The task is to find the biaxial strain in the (001) plane at which VWSi2Ge2 (P4/mmm) has an in-plane stress of 6.37 GPa, within 0.70 GPa, using optB88-vdW in CP2K 2026.2. Calculations are available only at the following settings: -2, -1, +1 and +2 %.

A first run is made at +1 %. It gives 3.29 GPa.
It is known that more stretching needs more tensile stress. As the value is too low, the search moves to +2 % and obtains 6.30 GPa.
The value falls inside the tolerance around the target, 6.37 GPa, and the search ends.